## Matching a bulk modulus within crystals of space group Amm2

Among 14 crystals of space group Amm2, one with a bulk modulus of 56.65 GPa (tolerance 7.00 GPa) is wanted. Candidates are calculated singly with PET-MAD-S 1.6 in UPET. The table lists the mean nearest-neighbour distance of each candidate, taken from earlier calculations.

<table>
<tr><th>candidate</th><th>mean nearest-neighbour distance (Å)</th></tr>
<tr><td>Th3AlGa2Rh3</td><td>2.7831</td></tr>
<tr><td>Ti3VSi8</td><td>2.4627</td></tr>
<tr><td>AlGaW2B2</td><td>2.1657</td></tr>
<tr><td>TaNbMoP3</td><td>2.4954</td></tr>
<tr><td>Si3PbC4</td><td>1.9302</td></tr>
<tr><td>K5PS4Cl2</td><td>2.6552</td></tr>
<tr><td>ScZr5VTe2</td><td>2.8458</td></tr>
<tr><td>Al4SbAsP2</td><td>2.4352</td></tr>
<tr><td>Sc5ZrVTe2</td><td>2.8634</td></tr>
<tr><td>IrMoO5</td><td>1.8761</td></tr>
<tr><td>Zn4TeSe3</td><td>2.4788</td></tr>
<tr><td>ZrTi7N4</td><td>2.0686</td></tr>
<tr><td>K8SbP5</td><td>2.9262</td></tr>
<tr><td>AlB3Sb2P2</td><td>2.1274</td></tr>
</table>

For crystals of space group Amm2, earlier results link a larger mean nearest-neighbour distance to a lower bulk modulus in most cases. This trend guides which candidate is tried next.

1. Starting with Al4SbAsP2, we obtain a bulk modulus of 67.06 GPa.
2. Since the value is too high, we choose Zn4TeSe3, whose mean nearest-neighbour distance is larger at 2.4788 Å. The result is 56.07 GPa.

Zn4TeSe3 gives 56.07 GPa, which meets the target of 56.65 GPa. In total this needed two runs.